Matching a mean nearest-neighbour distance specification within crystals that contain copper

Using VASP with PBE, 11 crystals that contain copper are screened one at a time for a mean nearest-neighbour distance of 2.621 Å, within 0.020 Å.

The mean atomic mass of every candidate is already known and is listed below.

| candidate | mean atomic mass (u) |
|---|---|
| AlCuTe2 (I-42d) | 86.4 |
| Al4CoNiCu2 (P4/mmm) | 44.1 |
| Cu2HgSiS4 (I-4) | 60.5 |
| CoCuHg2 (P4/mmm) | 130.9 |
| SrLaCu10 (P6/mmm) | 71.8 |
| CoNiCuMo (I-4m2) | 69.3 |
| CaCuTeO (Cmcm) | 61.8 |
| CaCu5 (P6/mmm) | 59.6 |
| Eu2CuO4 (I4/mmm) | 61.6 |
| Ba2TlCuO5 (P4/mmm) | 69.2 |
| Ca2CuOsO6 (Fm-3m) | 43.0 |

Among crystals that contain copper, a higher mean atomic mass has mostly gone with a larger mean nearest-neighbour distance in earlier results, and the search uses this as a guide.

Al4CoNiCu2 was calculated first and gives 2.514 Å.

With the result too low, the search moves to CaCu5, whose mean atomic mass is 59.6 u, a higher value. It yields 2.584 Å.

On a linear estimate, the target corresponds to a mean atomic mass of about 67.8 u. Running Ba2TlCuO5, the closest remaining candidate at 69.2 u, gives 2.246 Å.

Against expectation, Ba2TlCuO5 lands further from the target. Mean atomic mass alone does not decide the outcome, and the search goes on. Since the result falls short, CoCuHg2 is chosen for its higher mean atomic mass of 130.9 u. Result: 2.770 Å.

With the result too high, the search moves to AlCuTe2, whose mean atomic mass is 86.4 u, a lower value. It yields 2.619 Å.

That matches the target of 2.621 Å, and the search ends after five runs.